### Searching among crystals that contain aluminium for a given density

The target is a density of 11.365 g/cm³, within 0.200 g/cm³, among 14 crystals that contain aluminium. Each candidate is calculated separately with WC in GPAW 26.7.0. For all candidates the mean atomic mass is known beforehand:

```
candidate	structure	mean atomic mass (u)
AlGaSbAs	R3m	73.3
Al4GaP5	Imm2	33.3
ScAlO3	R3c	24.0
AlGaTeSeS	Cc	67.1
AlBP2	P-4m2	24.9
AlB2N3	Imm2	15.1
AlAs	Cmcm	51.0
GaAlSb2	R3m	85.1
AlGaPN	R3m	35.4
LaAl2BiO6	P4/mmm	49.8
Al2SbAs	P-4m2	62.7
Al3AsP2	I-4m2	36.3
TaAl2Pt	I4/mmm	107.5
Al2Cu	P-3m1	39.2
```

For crystals that contain aluminium, earlier results link a higher mean atomic mass to a higher density in most cases, which guides the choice of candidate.

1. The first candidate is AlB2N3, with a density of 3.459 g/cm³.
2. Too low. Moving to a higher mean atomic mass, the next candidate is GaAlSb2 (85.1 u), which yields 4.901 g/cm³.
3. The value is too low, so TaAl2Pt is tried next for its higher mean atomic mass of 107.5 u. It gives 11.436 g/cm³.

This is the crystal that was looked for, and the search ends.